For Si7Ge (Amm2), the pressure is sought at which the minimum direct gap equals 0.52 eV to within 0.01 eV. The calculations employ PBE and were run in Quantum ESPRESSO. Prior to these calculations, the crystal structures had been relaxed with PBEsol. Only the settings 0, 1.5, 3, 4.5 and 6 GPa are open to calculation in the present work.

The initial run was made at 3 GPa and produced 0.58 eV. This value is too high, and a single run does not show in which direction to proceed. A second run was therefore made at 6 GPa, giving 0.53 eV. The search is therefore complete, having required two runs in total.